**Finding the pressure at which Zr4WSi5 (R-3m) reaches a wanted mean nearest-neighbour distance**

Using the unnamed code with r2SCAN, we search for the pressure at which the mean nearest-neighbour distance of Zr4WSi5 (R-3m) equals 2.628 Å, allowing 0.002 Å. Runs can be performed at 0, 2, 4 and 6 GPa, but not at any intermediate setting.

At 0 GPa, the first result is 2.642 Å. The value we have is too high, and pressure usually brings the atoms closer together. This places the next run at 4 GPa, which returns 2.617 Å. Drawing a straight line through the latest two points puts the target near 2.2 GPa. At 2 GPa, the closest setting, the result is 2.629 Å. This is within the tolerance, so the search ends here after three runs.